Which of the 11 crystals of two elements reaches a maximum zone-centre phonon frequency without LO shift of 387.1 cm⁻¹, within 20.0 cm⁻¹? The candidates are calculated in turn with MS2, using GPAW. Values of the mean nearest-neighbour distance from earlier calculations are available for all candidates and are listed below.

\begin{tabular}{lr}
\hline
candidate & mean nearest-neighbour distance (Å) \\
\hline
RbCl (P6\_3/mmc) & 3.240 \\
CuCl (zinc blende) & 2.328 \\
SiSn (zinc blende) & 2.601 \\
TaP (rock salt) & 2.516 \\
InP (zinc blende) & 2.553 \\
RbH (P6\_3/mmc) & 2.902 \\
TlCl (rock salt) & 3.196 \\
ZnTe (zinc blende) & 2.626 \\
TaMo (CsCl type) & 2.771 \\
GaP (wurtzite) & 2.376 \\
TaC (rock salt) & 2.224 \\
\hline
\end{tabular}

The choice is guided by earlier results for crystals of two elements, which show that those with a larger mean nearest-neighbour distance mostly have a lower maximum zone-centre phonon frequency without LO shift.

We begin with ZnTe, which gives 182.0 cm⁻¹. The result falls short of the target. The next candidate therefore has a smaller mean nearest-neighbour distance: TaC (2.224 Å), which gives 569.9 cm⁻¹. The last two results indicate, by a linear estimate, a mean nearest-neighbour distance of roughly 2.413 Å. Among those left, GaP with 2.376 Å is nearest, and its result is 380.8 cm⁻¹. This agrees with the target of 387.1 cm⁻¹ within the tolerance, which identifies the crystal sought after three runs.